A crystal with the wanted band gap among crystals that contain silicon

The target was a band gap of 0.84 eV, within 0.10 eV. The candidates were 12 crystals that contain silicon. I calculated one at a time, with PBEsol+D3 in SIESTA. Before these runs, the structures were relaxed with a different method, PBEsol. The table lists the mean atomic mass of each candidate. These values were known beforehand.

| candidate | structure | mean atomic mass (u) |
|---|---|---|
| ZnSiO3 | Imm2 | 28.29 |
| Si3N4 | P6_3/m | 20.04 |
| Si2GeSnO8 | Cmm2 | 31.29 |
| Mg4SiGeO8 | P3m1 | 23.28 |
| MgZnSiO4 | I2_12_12_1 | 25.97 |
| SiGe5N8 | R-3m | 35.95 |
| Si2GeSnC4 | Pm | 36.94 |
| SiO2 | P6_222 | 20.03 |
| Si3P4 | P31c | 29.74 |
| Si2GeN4 | P2_1/m | 26.40 |
| SiGeO4 | P2_1/c | 27.45 |
| Si3N4 | P31c | 20.04 |

I chose by mean atomic mass. In earlier results for crystals that contain silicon, crystals with a higher mean atomic mass mostly have a smaller band gap.

The first run was for Si2GeSnO8. It gave a band gap of 2.19 eV.

The value was too high, so the next candidate needed a higher mean atomic mass. Si2GeSnC4 has 36.94 u. Its result was 0.85 eV.

This one fits, so I stopped here.